Biaxial strain in the (0001) plane needed for a given minimum direct gap in KNbO3 (R3m)

Goal: find the biaxial strain in the (0001) plane at which the minimum direct gap of KNbO3 (R3m) reaches 3.299 eV, within 0.020 eV. Calculations with PBEsol in FLEUR. Geometry came from a prior r2SCAN relaxation. The grid of settings is fixed at -2, -1, 0, +1 and +2 %, so every run has to use one of these.

The first calculation, at 0 %, returns 3.202 eV.

Too low, and the direction is not yet known. Second run at +2 %: 3.397 eV.

The last two runs put the target at about +1.0 % on a straight line. The closest setting, +1 %, gives 3.301 eV.

Close enough to the target of 3.299 eV. Search finished.

The table gives all runs described here, in chronological order.

| strain (%) | minimum direct gap (eV) |
|---|---|
| 0 | 3.202 |
| 2 | 3.397 |
| 1 | 3.301 |